Search over 12 sheets that contain tellurium. Target effective hole mass: 1.306 mₑ within 0.020 mₑ. Each candidate is a separate GLLB-SC calculation in GPAW. The crystal structures were relaxed beforehand with r2SCAN. For each candidate, the band gap is already known from earlier calculations. The values are:

```
candidate   band gap (eV)
Mo4TeSe4S3          1.959
In2TeSe             2.083
In4TeSe2S           2.312
Al2TeSe             2.816
PtTeSe              1.320
PtTeS               1.277
Al4TeSe2S           2.770
Mo2TeSe3            1.833
Ga4TeSe2S           2.408
Pt4Te4Se3S          1.303
Mo4Te3Se4S          1.780
Pb2TeS              2.006
```

Guide for this search: among sheets that contain tellurium, those with a larger band gap mostly have a smaller effective hole mass. This comes from earlier results.

1. The search starts with Pb2TeS, which gives 0.349 mₑ.
2. That is too low. Next comes a crystal with a smaller band gap: PtTeS, at 1.277 eV. It gives 1.316 mₑ.

This is the crystal the search was for. The search ends.